Calculations with PET-OMAD-S+D3(BJ) in UPET are used to find the share of As replaced by Sb at which In2AsP (P3m1) has a lattice parameter a of 4.2238 Å. A deviation of up to 0.0060 Å is accepted. The available settings are 0, 33.3, 66.7 and 100 %, and no others can be run.

The first setting is 0 %, and it gives 4.1787 Å. The first result, from a setting at the edge of the range, falls short of the target. What is left lies on one side of that setting. The run with 33.3 % follows, and its result is 4.2224 Å. This result is close enough to the target, so no further run is needed.